To establish the strain along [001] under uniaxial stress that gives CsRbSc2Se4 (C2/m) a band gap of 1.298 eV (tolerance 0.004 eV), a series of PBE calculations was performed with VASP. Runs are available at -1.5, -1, -0.5 and 0 % and at no other settings.

The first run was performed at 0 % and gave 1.381 eV.
An extreme setting was used for the first run, and its value exceeded the target. The remaining candidates therefore all lay to one side of it. Moving to -1 % gave 1.328 eV.
From a linear estimate through the last two runs, the target should be reached at roughly -1.57 %. At -1.5 %, the closest accessible setting, the value was 1.299 eV.
With this value inside the tolerance, the search was concluded.